The question is at which thickness of a film with (101) faces the density of states near the Fermi level of TiAu4 (I4/m) reaches 0.579 states/eV per atom, within 0.010 states/eV per atom. Calculations with r2SCAN in the unnamed plane-wave code answer it. The permitted settings are 6.7, 10.1, 13.5 and 16.9 Å. Runs at other settings are not possible.

The search starts at 16.9 Å. The value there is 0.462 states/eV per atom. The opening run used the extreme setting at one end. Its value lay below the target. The remaining candidates all lie on one side of it. Of these, 10.1 Å comes next. It yields 0.577 states/eV per atom. This lies within the tolerance, and the search ends.